Tuning the mean nearest-neighbour distance of Ge3Sn (P6_3mc) by strain along [0001] under uniaxial stress

At which strain along [0001] under uniaxial stress does the mean nearest-neighbour distance of Ge3Sn (P6_3mc) reach 2.493 Å, within 0.002 Å? Calculations with r2SCAN in VASP 6.6.1 answer this. The available settings are limited to -3, -1.5, 0, +1.5 and +3 %.

Starting at 0 % gives a value of 2.505 Å. So far the value was too high. The next setting, -3 %, lies on the side indicated by the fact that stretching a crystal usually moves its atoms apart. Its result was 2.483 Å. A linear estimate points to roughly -1.6 %, so the next run is at the nearest setting, -1.5 %. It gives 2.493 Å. This lies within the tolerance of the target, so the search ends.